Using UPET with PET-OMAD-S, we determined which strain along [010] under uniaxial stress brings the uniaxial stress of Cu3Ag3Sn2 (Pm) to 0.464 GPa, allowing a deviation of 0.100 GPa. Runs are available at -1.5, -0.75, +0.75 and +1.5 % and at no other settings.

A calculation at -0.75 % gives a value of -0.629 GPa. The value obtained so far is too low. Since more stretching needs more tensile stress, the next run was made at +0.75 %, which gives 0.419 GPa. This lies within the tolerance, and the search ends here.